## Matching a wanted density within crystals that contain fluorine

Target: density of 6.78 g/cm³ ± 0.20 g/cm³ among 10 crystals that contain fluorine. Candidates are calculated one by one with PBE+D3(BJ) in VASP 6.6.1.

The table lists the mean atomic mass, known beforehand, for each candidate.

| candidate | structure | mean atomic mass (u) |
|---|---|---|
| La2Bi2S4OF | P-4m2 | 86 |
| BaF2 | fluorite | 58 |
| ScF3 | ReO3 type | 25 |
| CaF4 | I4/mmm | 23 |
| PbF2 | fluorite | 82 |
| GaF | CsCl type | 44 |
| H2CClF | P2_1 | 14 |
| TaF3 | ReO3 type | 59 |
| TaCuF3 | cubic perovskite | 60 |
| KF | rock salt | 29 |

Earlier results for crystals that contain fluorine show that those with a higher mean atomic mass mostly have a higher density. This guides the choice of the next candidate.

The first candidate is H2CClF. Its density comes out as 1.62 g/cm³. Too low. PbF2, whose mean atomic mass is 82 u, is higher in mean atomic mass and gives 7.71 g/cm³. Too high, so a crystal with a lower mean atomic mass is next: TaCuF3 (mean atomic mass 60 u). It gives 6.86 g/cm³. This crystal is the one that was looked for, and the search ends.